The task is to find which of 14 crystals of space group Cm has a volume per atom of 23.2 Å³, to within 0.7 Å³. The volume per atom is calculated for one candidate at a time with SevenNet-0 in SevenNet 0.13.0. Known values of mean atomic mass for the candidates are as follows.

```
candidate,mean atomic mass (u)
In2Se2S,84
In7As2P3N2,77
Ni2PI,69
Mg5Se2S3,38
Si5Sn2C,49
Al2GaInAsP3,51
Zn2TeS,73
Si10GeSn,39
In6As5P,91
Al3InBP5,36
YSc4AlInN7,36
Si3Ge2,46
TiSiN2O,24
Al3GaIn2N6,39
```

Among crystals of space group Cm, a higher mean atomic mass has generally gone with a larger volume per atom in earlier results, and the search is steered accordingly.

The first candidate is In2Se2S, with a volume per atom of 30.4 Å³. Since the value is too high, the search moves to a lower mean atomic mass and takes Al2GaInAsP3 (51 u), which yields 22.8 Å³. That identifies the crystal sought. The search is complete after two runs.